The aim is to identify which of 10 crystals of three elements has an elastic constant C33 of 284 GPa, within 8 GPa. The elastic constant C33 is calculated for one candidate at a time, using PET-OMat-S in UPET. Values of the volume per atom from earlier calculations are available for each candidate and are shown in the table below.

| candidate | structure | volume per atom (Å³) |
|---|---|---|
| Ta3Al4C6 | R-3m | 11.361 |
| Fe6CoPt | R-3m | 12.302 |
| Zr3Si3N8 | P-6 | 13.824 |
| NiPdSi | P6_3/mmc | 12.681 |
| NaRhGe3 | I4mm | 19.860 |
| FeNi3Pt4 | P-4m2 | 13.301 |
| InFe6Si | R-3m | 12.249 |
| Co2Ni3O5 | R-3m | 9.607 |
| MgSnS2 | P4/mmm | 21.886 |
| CuAuI2 | P3m1 | 31.182 |

The selection of candidates is guided by earlier results for crystals of three elements, in which a larger volume per atom mostly goes with a lower elastic constant C33.

The search begins with Fe6CoPt. Its elastic constant C33 is calculated to be 313 GPa.

This is too high, so a crystal with a larger volume per atom is chosen next: Zr3Si3N8, with a volume per atom of 13.824 Å³. It gives 284 GPa.

This crystal is therefore the one sought, and the search ends after two runs.